Among 10 crystals of three elements, which one has a longitudinal speed of sound of 5.293 km/s to within 0.200 km/s? I find out by calculating candidates one by one with MACE-MPA-0, in MACE 0.3.16. For every candidate I already have the mean atomic mass, as the following table shows.

```
candidate,structure,mean atomic mass (u)
PbBiO2,P6_3/mmc,112.04
FeCoNi6,Pmm2,58.37
CaNbO3,cubic perovskite,36.20
Ta3NbRh12,Im-3m,116.92
MgSiO3,R3c,20.08
Ba3In2O6,I4/mmm,67.06
Ti2NiMo,P4/mmm,62.59
MgCd4Te5,Imm2,111.19
Hf5CO4,R-3m,96.85
TiTaCo2,P4/mmm,86.67
```

For crystals of three elements, earlier results show that a lower longitudinal speed of sound mostly comes with a higher mean atomic mass. This guides my choice among the candidates. A first calculation, for FeCoNi6, gives a longitudinal speed of sound of 6.205 km/s. Since the result lies above the target, I choose a candidate with a higher mean atomic mass. It is Ti2NiMo (62.59 u), and the result is 5.268 km/s. With this result the crystal matches the target, and I stop.